# Tuning the minimum direct gap of SiGeO4 (P2_12_12) through the biaxial strain in the (100) plane

The question for SiGeO4 (P2_12_12) is this: at which biaxial strain in the (100) plane does its minimum direct gap come to 6.0 eV, within 0.1 eV? Calculations with GLLB-SC in GPAW will tell us. The crystal structures used here had been relaxed beforehand with PBEsol. We should keep in mind that runs are possible only at -1.2, 0, +1.2 and +2.4 %.

The first run, at 0 %, gives 5.6 eV. Since the result is too low and one point does not reveal the direction, we try +2.4 % next and obtain 4.8 eV. The straight line through the two most recent runs crosses the target at about -1.2 %. Taking the closest available setting, -1.2 %, we find 6.1 eV. The result therefore lies close enough to the target of 6.0 eV, and we stop after three runs.